Picking a crystal by maximum zone-centre phonon frequency without LO shift from crystals that contain tin

I go through 11 crystals that contain tin one by one, calculating the maximum zone-centre phonon frequency without LO shift with PBEsol in the unnamed plane-wave code, until one is within 30.0 cm⁻¹ of 800.0 cm⁻¹.

The volume per atom of every candidate is known from earlier calculations. I list them here.

| candidate | structure | volume per atom (Å³) |
|---|---|---|
| CuAu5Sn6 | C2/m | 21.86 |
| SiGeSnCO8 | Imm2 | 11.78 |
| Cu2AgSn | Amm2 | 15.41 |
| Ca2SnO4 | Pbam | 12.91 |
| Ce2CdSnO6 | R3 | 14.91 |
| Fe2NiSn | F-43m | 13.02 |
| Fe2IrSn | F-43m | 14.12 |
| Sn2As2O7 | Fd-3m | 12.16 |
| CdSnSe2 | P4/mmm | 24.16 |
| MnNiSn | P6_3/mmc | 14.36 |
| Zn4SiSnO8 | I-4 | 12.31 |

I go by a trend from earlier results for crystals that contain tin: the ones with a larger volume per atom mostly have a lower maximum zone-centre phonon frequency without LO shift. Run 1 is Fe2NiSn, giving 246.7 cm⁻¹. That is below the target. I move to a smaller volume per atom and take SiGeSnCO8 (11.78 Å³), which gives 2424.1 cm⁻¹. The linear estimate from the last two results is a volume per atom of roughly 12.70 Å³. The closest remaining candidate is Ca2SnO4, at 12.91 Å³. Result: 599.8 cm⁻¹. Drawing a straight line through the last two points, I expect the target near a volume per atom of 12.79 Å³. I take Zn4SiSnO8 (12.31 Å³) and get 844.9 cm⁻¹. No match found. I made four runs in total. The data so far and the search rule suggest the crystal should have a volume per atom from 12.31 Å³ to 12.91 Å³, but every candidate left untried falls outside that range. The closest was Zn4SiSnO8 (844.9 cm⁻¹).